Among 9 crystals of space group Cm, we look for one whose effective hole mass equals 0.18 mₑ, within 0.01 mₑ, calculating one candidate after another with PBE in VASP. The following table lists the minimum direct gap for each candidate, taken from earlier calculations.

```
candidate    minimum direct gap (eV)
Zn3Cd5Se8                       0.59
Al6Ga2P7N                       0.60
Si5Ge3                          0.38
Be3HgS4                         1.83
Sc5GaN6                         1.53
Al3GaIn4N8                      0.71
BeCdSeS                         1.66
Al3In3As2P4                     1.18
ScAl2GaSb4                      0.74
```

Earlier results for crystals of space group Cm show that those with a larger minimum direct gap mostly have a larger effective hole mass. This guides the choice of the next candidate.

1. For the first candidate, Si5Ge3, the calculation yields an effective hole mass of 0.15 mₑ.
2. Too low, so we turn to Zn3Cd5Se8, whose minimum direct gap of 0.59 eV is larger. It gives 0.19 mₑ.

This crystal matches the target of 0.18 mₑ, so no further candidate is needed.